This search asks which of 10 point defects in crystals that contain titanium has a defect formation energy of 2.616 eV to within 0.100 eV. Candidates are calculated one by one with PBE, using VASP. Earlier calculations give the outward shift of the neighbours for every candidate, as listed here.

```
candidate   crystal structure                                                            defect  mean outward shift of neighbours (Å)
TiMoBi2O8                  C2                        Bi vacancy (site 2 of 2), cell of 23 atoms                                   0.3
MgTi2MnO6                  R3                                      Mg vacancy, cell of 39 atoms                                   0.2
Zr2TiPtSi4                 Pm  Si vacancy (next to 2 Pt, 2 Si, 2 Ti and 3 Zr), cell of 31 atoms                                  -0.1
Ti3TaSi4                 Pmmm                        Si vacancy (site 1 of 2), cell of 31 atoms                                   0.0
TiTaSi2C4                P3m1                                      Ta vacancy, cell of 31 atoms                                   0.1
ZrTiSi2                Pmc2_1        Si vacancy (next to 2 Si, 3 Ti and 4 Zr), cell of 31 atoms                                   0.0
Hf3TiSe8                    –                        Ti-on-Hf antisite, sheet, cell of 36 atoms                                  -0.1
TiNbAl6                  C2/m        Al vacancy (next to 8 Al, 1 Nb and 3 Ti), cell of 23 atoms                                   0.0
Ti4Al11Ni                P4mm                        Ti vacancy (site 3 of 4), cell of 31 atoms                                  -0.1
Ti2NbCN2                 P3m1                                      Nb vacancy, cell of 23 atoms                                   0.0
```

In earlier results for point defects in crystals that contain titanium, a larger outward shift of the neighbours usually came with a higher defect formation energy. The search makes use of this.

The first candidate is the Bi vacancy in TiMoBi2O8, and its defect formation energy comes out as 6.240 eV.

This is too high, so we go to a crystal with a smaller outward shift of the neighbours: the Si vacancy in ZrTiSi2, whose outward shift of the neighbours is 0.0 Å. It gives 2.597 eV.

This crystal meets the target of 2.616 eV, so the search stops after two runs.